## Strain normal to the plane of LiAlO2 (R-3m) as a function of biaxial strain in the (0001) plane

Which biaxial strain in the (0001) plane gives LiAlO2 (R-3m) a strain normal to the plane of −0.30 %, within 0.05 %? Runs with rSCAN in VASP 6.6.1 settle it. The available settings are -2.4, -1.2, +1.2 and +2.4 %, and no others can be run.

First run: +2.4 %, result −0.54 %. The current value is too low. It is known that a crystal that is stretched in a plane usually gets thinner across it. This points to −1.2 %, and the run there gives 0.27 %. A linear estimate from the last two runs puts the target near +1.3 %. The closest setting, +1.2 %, gives −0.28 %. This is within the tolerance of the target, so the search ends.

The runs, in the order in which they were carried out, are as follows.

```json
[
  {"strain (%)": 2.4, "normal strain (%)": -0.54},
  {"strain (%)": -1.2, "normal strain (%)": 0.27},
  {"strain (%)": 1.2, "normal strain (%)": -0.28}
]
```